## Which of the crystals that contain gallium has the wanted band gap

This record follows a search through 11 crystals that contain gallium for a band gap of 2.80 eV, within 0.10 eV. Each candidate is calculated in turn with PBE, using Quantum ESPRESSO.

Earlier calculations provide the volume per atom for all candidates. They are collected here.

| candidate | volume per atom (Å³) |
|---|---|
| Al3GaSb2AsP (Pm) | 25.9 |
| AlGa4P4N (Cm) | 18.8 |
| GaInP2 (R-3m) | 19.2 |
| Al2GaInP4 (P-42m) | 22.1 |
| Ga4In2Sb3As2P (Pm) | 28.2 |
| Ga3PO7 (R3m) | 11.5 |
| Ga2SbAsP2 (Imm2) | 23.8 |
| ScGaO3 (Cm) | 11.6 |
| AlGa2As2N (P3m1) | 19.4 |
| YGa2BiO6 (R3) | 12.1 |
| CaGa (Cmcm) | 25.8 |

In earlier results for crystals that contain gallium, the band gap was mostly smaller when the volume per atom was larger. The next candidate is chosen with this in mind. Starting with Al2GaInP4, we obtain 1.44 eV. Since the value falls short of the target, AlGa4P4N was taken next because of its smaller volume per atom of 18.8 Å³. The result is 0.44 eV. The result for AlGa4P4N moved away from the target, against the rule of thumb, so the volume per atom is not all that counts. The search continues. Since the value falls short of the target, Ga3PO7 was taken next because of its smaller volume per atom of 11.5 Å³. The result is 3.12 eV. Drawing a straight line through the last two results, we expect the target near a volume per atom of 12.4 Å³. YGa2BiO6, with 12.1 Å³, is the nearest remaining candidate and gives 2.84 eV. The search therefore ends with this crystal.